The aim is to find the biaxial strain in the (0001) plane at which NbVCN (R3m) has a volume per atom of 9.768 Å³, within 0.020 Å³. The runs use PBE in VASP. Calculations are available only at -2.4, -1.6, -0.8 and 0 %.

The search starts at 0 %. This gives 10.069 Å³.

So far the value was too high. The search moved to -1.6 % because stretching a crystal usually gives it more volume. This run gave 9.862 Å³.

A linear estimate from the last two runs puts the target near -2.33 %. The closest setting is -2.4 %, which gives 9.761 Å³.

This is within the tolerance, and the search ended.